The density of NiPdRh4S8 (F-43m) is to be brought to 5.86 g/cm³, within 0.01 g/cm³, by adjusting the pressure. Each run is a PBE calculation in SIESTA. The settings open to calculation are restricted to 0, 1.5, 3 and 6 GPa.

The initial run is made at 0 GPa and gives 5.73 g/cm³. The last value was too low, and pressure raises the density. Accordingly, 1.5 GPa is tried next and yields 5.80 g/cm³.

The straight line through the two most recent results meets the target at about 2.8 GPa. The nearest possible setting is 3 GPa, and it gives 5.86 g/cm³. That result lies within the tolerance, and the search is complete.